Among 10 crystals that contain copper, we seek one whose effective hole mass equals 0.520 mₑ within 0.050 mₑ, evaluating the candidates one after another with PBE in the unnamed plane-wave code.

For each candidate, the band gap has already been calculated, and these values are collected in the following table.

| candidate | structure | band gap (eV) |
|---|---|---|
| Cu2Ag2SO | Cmm2 | 0.62 |
| AlGaCu2S4 | I-4 | 1.09 |
| Al2CuAgSe4 | I-4 | 0.85 |
| Na3CuI4 | R-3m | 1.75 |
| Mg4Cu4AsP3 | P-43m | 0.50 |
| NbCu3SeS3 | R3m | 1.56 |
| LiCuS | P6_3/mmc | 0.76 |
| Cu3AgSO | R3m | 1.07 |
| InCu7O4 | C2/m | 0.52 |
| Al2CuAuO4 | P-6m2 | 1.01 |

Since earlier results for crystals that contain copper show a larger band gap mostly accompanying a larger effective hole mass, the search among them relied on this tendency. For the first candidate, Cu3AgSO, the calculation gives 0.671 mₑ. With the result too high, the search moves to Al2CuAuO4, whose band gap of 1.01 eV is smaller, and obtains 0.502 mₑ. After two runs, Al2CuAuO4 gives 0.502 mₑ, which meets the target of 0.520 mₑ.